Screening films that contain sulfur by electron affinity

We look for a crystal among 9 films that contain sulfur whose electron affinity is 3.70 eV, within 0.04 eV. The electron affinity is calculated with HSE06@PBE, using GPAW, for one candidate after the other. Note the two steps: the structures were relaxed with PBEsol, and the properties were calculated afterwards with a different method.

From earlier calculations, the candidates have the following values of band gap.

<table>
<tr><th>candidate</th><th>crystal structure</th><th>film</th><th>band gap (eV)</th></tr>
<tr><td>MgZn2CdS4(11-20)</td><td>P3m1</td><td>5.9 Å</td><td>3.6</td></tr>
<tr><td>Cd2HgSe2S(100)</td><td>Imm2</td><td>4.3 Å</td><td>2.4</td></tr>
<tr><td>ZnCd2SeS2(100)</td><td>Imm2</td><td>6.1 Å</td><td>2.8</td></tr>
<tr><td>Ge3Sn2Te3S2(010)</td><td>Cm</td><td>4.1 Å</td><td>1.4</td></tr>
<tr><td>MgZn3Se2S2(11-20)</td><td>P3m1</td><td>3.9 Å</td><td>4.1</td></tr>
<tr><td>CdS(110)</td><td>zinc blende</td><td>18.5 Å</td><td>2.3</td></tr>
<tr><td>GeSnS2(010)</td><td>Cm</td><td>5.9 Å</td><td>0.8</td></tr>
<tr><td>Hf3Sn3Te2S10(110)</td><td>–</td><td>8 Å, Te at the surface</td><td>1.1</td></tr>
<tr><td>Sn2SeS(11-20)</td><td>R-3m</td><td>8.3 Å</td><td>1.2</td></tr>
</table>

For films that contain sulfur, a larger band gap has mostly gone together with a smaller electron affinity in earlier results, and this helps us decide which candidate to try. We begin with CdS(110). Its electron affinity comes out as 4.36 eV. The value lies above the target. We therefore choose a crystal with a larger band gap, namely MgZn2CdS4(11-20) (3.6 eV), which gives 3.24 eV. From a linear estimate, a band gap of about 3.1 eV should hit the target. Of the remaining crystals, ZnCd2SeS2(100) is closest at 2.8 eV, and its result is 3.71 eV. Since this is close enough to 3.70 eV, we have found the crystal and stop here after three runs.